Which of these 14 crystals of space group R3m that contain oxygen has a band gap of 4.89 eV, give or take 0.10 eV? We go through them one by one, computing the band gap with PBE0@PBE in GPAW. The crystal structures were relaxed beforehand with PBE, and these calculations start from those structures.

For every candidate the mean atomic mass is already known, and here it is:

\begin{tabular}{lr}
\hline
candidate & mean atomic mass (u) \\
\hline
ZrAlAg2BO6 & 40.1 \\
KBrO3 & 33.4 \\
BaSnO2 & 72.0 \\
NaNbO3 & 32.8 \\
MgAlInO4 & 32.9 \\
SrZrO3 & 45.4 \\
MgZnO2 & 30.4 \\
MgGaInO4 & 39.0 \\
SrSnO2 & 59.6 \\
K2TaNbO6 & 44.8 \\
RbClO3 & 33.8 \\
SnPbO2 & 89.5 \\
Al4BiAs3O12 & 36.7 \\
CaSnO2 & 47.7 \\
\hline
\end{tabular}

Earlier results for crystals of space group R3m that contain oxygen show that a higher mean atomic mass mostly goes with a smaller band gap, and we use that to pick the next candidate. We start with SnPbO2, and its band gap comes out as 2.35 eV. The value is too low. The next choice is therefore SrSnO2, which has a lower mean atomic mass of 59.6 u, and its result is 3.36 eV. We're below the target, so we pick ZrAlAg2BO6, whose mean atomic mass of 40.1 u is lower. That gives 3.29 eV. For ZrAlAg2BO6 the rule of thumb fails, and the result drifts away from the target. So the mean atomic mass isn't everything, and we carry on. Since that is too low, NaNbO3, with a lower mean atomic mass of 32.8 u, is next. Result: 4.94 eV. So this is the crystal we were looking for.